Calculations with r2SCAN in VASP are used to find which of 11 aluminium-doped crystals that contain nitrogen has a maximum gap near the Fermi level of 1.424 eV. Candidates are taken one by one, and a deviation of up to 0.070 eV is accepted.

The distance to the site's neighbours of each candidate is known from earlier calculations:

| candidate | crystal structure | defect | mean distance to neighbours (Å) |
|---|---|---|---|
| SiGe5N8 | Pm | Al-doped, cell of 28 atoms | 1.85 |
| HfGe5N8 | I-4 | Al-doped, cell of 28 atoms | 1.91 |
| BN | zinc blende | Al-doped, cell of 54 atoms | 1.75 |
| Sc5InN6 | P2/m | Al-doped, cell of 24 atoms | 2.17 |
| Sc4InN5 | I4/m | Al-doped, cell of 40 atoms | 2.18 |
| Zr3Ge3N8 | C2 | Al-doped, cell of 28 atoms | 1.95 |
| Ge2SnN4 | P2_1/m | Al-doped, cell of 28 atoms | 1.86 |
| InN | wurtzite | Al-doped, cell of 36 atoms | 1.93 |
| Y2ScInN4 | R3m | Al-doped, cell of 32 atoms | 2.23 |
| ScN | zinc blende | Al-doped, cell of 32 atoms | 1.95 |
| Ga2InN3 | P6_3mc | Al-doped, cell of 36 atoms | 1.93 |

In aluminium-doped crystals that contain nitrogen, as earlier results show, the maximum gap near the Fermi level mostly falls as the distance to the site's neighbours rises: a larger distance to the site's neighbours goes with a smaller maximum gap near the Fermi level. This guides the search.

First comes Al-doped Y2ScInN4, with a maximum gap near the Fermi level of 1.150 eV. Since the value is too low, Al-doped Sc4InN5 is chosen next for its smaller distance to the site's neighbours, 2.18 Å. It gives 1.188 eV. A straight line through the last two results puts the target at a distance to the site's neighbours of about 1.87 Å. Of the remaining candidates, Al-doped Ge2SnN4 comes nearest, with 1.86 Å, and gives 1.380 eV. That settles it: this is the crystal that was looked for.